### Finding a crystal with a chosen band gap among crystals of three elements

We search 12 crystals of three elements for a band gap of 2.71 eV, allowing 0.20 eV either way. One candidate at a time, the band gap is calculated with PBEsol in GPAW with local orbitals. The structures used here come from an earlier relaxation with PBE.

Here is the mean atomic mass of each candidate, known before the search begins.

| candidate | structure | mean atomic mass (u) |
|---|---|---|
| LiAu2Sb2 | I4/mmm | 128.88 |
| LiNbS2 | P6_3/mmc | 40.99 |
| CaWO4 | I4_1/a | 47.99 |
| AlIn3O6 | R3 | 46.74 |
| HfSiO4 | I4_1/amd | 45.10 |
| Pb2SeS | P4/mmm | 131.36 |
| WPb2O5 | C2/m | 84.78 |
| Au2PbP2 | Cmcm | 132.62 |
| MoPb2O5 | C2/m | 73.79 |
| CoPtSi2 | P2_1 | 77.55 |
| Fe2Co3Pt3 | P-4m2 | 109.22 |
| GaIn3O6 | R3 | 51.02 |

Earlier results for crystals of three elements show that those with a higher mean atomic mass mostly have a smaller band gap. We use this to guide the choice among the candidates. The first candidate is LiAu2Sb2, and its band gap comes out at 0.00 eV. We are too low, which points to a crystal with a lower mean atomic mass. With 73.79 u, MoPb2O5 fits, and it gives 2.80 eV. This crystal matches the target of 2.71 eV, so the search ends after two runs.